### Selecting from crystals that contain hafnium by density

Which of 10 crystals that contain hafnium has a density of 8.0 g/cm³, within 0.2 g/cm³? We answer this one candidate at a time. Each calculation uses AM05 in SIESTA 5.4.2.

The mean atomic mass is known for all candidates. The table gives it.

| candidate | structure | mean atomic mass (u) |
|---|---|---|
| HfTaNbC3 | Imm2 | 81.40 |
| HfPtSi2 | Pmn2_1 | 107.44 |
| Sr2HfTaO6 | I4/m | 63.07 |
| ZrHf2TiO8 | Amm2 | 52.01 |
| Ba2ZrHfO6 | Fm-3m | 64.04 |
| ZrHfTi2O8 | Amm2 | 41.12 |
| HfW2MoO8 | P2/m | 64.18 |
| Hf3WSi2 | C2 | 129.25 |
| HfTiNbN3 | P3m1 | 60.21 |
| ZrHfO4 | R-3m | 55.62 |

We limit the rule to crystals that contain hafnium. For these, earlier results show that a higher mean atomic mass mostly means a higher density. The next candidate is chosen accordingly. First candidate: HfTaNbC3, with a density of 11.9 g/cm³. Too high. The next candidate needs a lower mean atomic mass. We take ZrHfTi2O8, at 41.12 u. The result is 6.6 g/cm³. The linear estimate from the last two results is a mean atomic mass of about 51.76 u. The closest remaining candidate is ZrHf2TiO8, with 52.01 u. Its result is 8.0 g/cm³. This crystal meets the target of 8.0 g/cm³. The search stops here.